For AlAs (wurtzite), we search for the share of As replaced by P that brings the lattice parameter c to 6.5925 Å within 0.0100 Å. Each run is a PBEsol calculation in VASP. For this question the available settings are 0, 25, 50, 75 and 100 %. Intermediate values cannot be run.

Our starting point is 75 %, which gives 6.3994 Å. This is too low, and one run does not tell us which way to go, so a second run is made at 25 %. It gives 6.5236 Å. The result moved toward the target without reaching it. Going further, to 0 %, gives 6.5869 Å. Since this is within the tolerance, we stop here.